The question addressed here is which of 10 crystals of space group Fm-3m that contain oxygen has a lattice parameter a of 8.048 Å, within 0.020 Å. The lattice parameter a is calculated for one candidate at a time with SevenNet-0 in SevenNet 0.13.0.

For all candidates, the mean atomic mass is available beforehand and appears in the table that follows.

```
candidate,mean atomic mass (u)
K2NbVO6,31.80
Sr2TiNbO6,41.20
SrHf2PbO6,74.78
Na2NbVO6,28.58
Ce2ZrCoO6,52.64
Ca2ZrRuO6,36.84
Sr2TiTaO6,50.01
Ce2ZrZnO6,53.28
Li2NbVO6,25.37
In6IrSi2O8,62.66
```

In crystals of space group Fm-3m that contain oxygen, a higher mean atomic mass has usually been associated with a larger lattice parameter a. This observation, limited to crystals of space group Fm-3m that contain oxygen, guides the order in which candidates are examined.

The initial candidate, In6IrSi2O8, gives a value of 10.210 Å. This result is too high, so a crystal with a lower mean atomic mass is taken next: Li2NbVO6, whose mean atomic mass is 25.37 u. It gives 7.731 Å. According to a straight line through the two most recent results, the target corresponds to a mean atomic mass of about 30.14 u. The candidate closest to this value is Na2NbVO6, with 28.58 u, and it produces 7.781 Å. A straight line through the last two results places the target at a mean atomic mass of about 45.72 u. Among the remaining candidates, Sr2TiTaO6 comes nearest, with 50.01 u, and gives 8.025 Å. Joining the last two results by a straight line indicates a mean atomic mass of roughly 52.03 u for the target. The nearest remaining candidate is Ce2ZrCoO6 (52.64 u), which gives 8.037 Å. The value lies within the tolerance of the target, and the crystal sought has been identified after five runs.